Calculations with r2SCAN in VASP were used to establish at which strain along [010] under uniaxial stress the band gap of Mg3Zn3Al4N8 (C2) comes to 2.383 eV, with a tolerance of 0.007 eV. Of all conceivable settings, runs are possible only at -3, -1.5, 0, +1.5 and +3 %.

At +3 %, the first calculation yielded 2.342 eV. The first run was made at the extreme end of the available settings, and its result was too low. Only settings on one side therefore remain, and 0 % was taken next. It gave 2.424 eV.

Joining the last two results by a straight line puts the target at roughly +1.5 %. At +1.5 %, the nearest available setting, the result was 2.385 eV. With this result inside the tolerance, the search was concluded after three runs.